**Finding the pressure that gives TaSe2 (R3m) a desired lattice parameter c**

We want to find the pressure at which TaSe2 (R3m) has a lattice parameter c of 18.01 Å, to within 0.07 Å, using rev-vdW-DF2 calculations in CP2K 2026.2. Calculations are available only at the following settings: 0, 2, 4, 6 and 8 GPa.

The first run, at 0 GPa, gives 19.40 Å. The value so far is too high. Since pressure usually shortens the lattice parameters, the next setting to try is 2 GPa, which gives 18.82 Å. Drawing a straight line through the two most recent results, the target lies at roughly 4.8 GPa. At the nearest setting, 4 GPa, the result is 18.45 Å. A straight line through the last two runs reaches the target at about 6.4 GPa. The nearest available setting is 6 GPa, which gives 18.20 Å. Following a straight line through the previous two results leads to about 7.5 GPa, so the next run is at 8 GPa. It gives 18.00 Å. That is close enough to the target of 18.01 Å, and the search stops.